Searching among crystals of space group Pmma for a target volume per atom

Which of 10 crystals of space group Pmma has a volume per atom of 11.6 Å³, to within 0.8 Å³? To answer this, the volume per atom is calculated with PBEsol in Quantum ESPRESSO 7.5 for one candidate at a time. The table below gives the mean atomic mass of every candidate, which is known in advance.

| candidate | mean atomic mass (u) |
|---|---|
| CsAuTe | 152.5 |
| InAu3S2 | 128.3 |
| AuHgTeI | 163.0 |
| FeNi2Pt | 92.1 |
| ZrHfN2 | 74.4 |
| IrMo | 144.1 |
| InAu3O2 | 123.0 |
| SrCd4Ir | 121.6 |
| MgPb | 115.8 |
| AgMo | 101.9 |

Among crystals of space group Pmma, a higher mean atomic mass has in earlier results mostly gone together with a larger volume per atom. The search draws on this tendency.

The first calculation, for MgPb, gives a volume per atom of 25.2 Å³. Being too high, this value points to a crystal with a lower mean atomic mass. ZrHfN2, with 74.4 u, is calculated next and gives 11.6 Å³. The result matches the target of 11.6 Å³, so this crystal is the one sought.